**Adjusting the shear strain between [001] and [010] to set the mean nearest-neighbour distance of Ge2TeS (Pm)**

For Ge2TeS (Pm), the aim was to find the shear strain between [001] and [010] at which the mean nearest-neighbour distance came to 2.554 Å, to within 0.001 Å. This was done by calculations with LDA, using VASP. Only the settings 0, +1.5, +3 and +4.5 % were open to calculation.

At +4.5 %, the first calculation yielded 2.549 Å. A value that was too low came from the first run, which had used the outermost setting. This left settings on a single side, and the run with +1.5 % that came next gave 2.558 Å. By a linear estimate through the last two points, the target lay at about +2.8 %. At +3 %, the nearest setting that could be used, the result was 2.554 Å. It fell within the tolerance, so the search stopped at this point.